Our target is a band gap of 3.99 eV for AlBN2 (P3m1), with a tolerance of 0.04 eV. The quantity to vary is the biaxial strain in the (0001) plane. Calculations are done with r2SCAN in VASP. The allowed settings are -3, -1.5, 0, +1.5 and +3 %, and no others.

A first calculation at 0 % yields 4.24 eV. We are above the target. To find the direction, we make a second run at +1.5 %. It yields 4.39 eV.

The linear estimate is −2.5 %. Of the available settings, −3 % is nearest. It yields 3.60 eV. The target is enclosed by the runs at −3 % and 0 %. A run at −1.5 %, inside this range, gives 3.99 eV. The result agrees with the target 3.99 eV within the tolerance. We stop after four runs.

The table below lists all runs described above. They appear in the order in which they were made.

| strain (%) | band gap (eV) |
|---|---|
| 0 | 4.24 |
| 1.5 | 4.39 |
| −3 | 3.60 |
| −1.5 | 3.99 |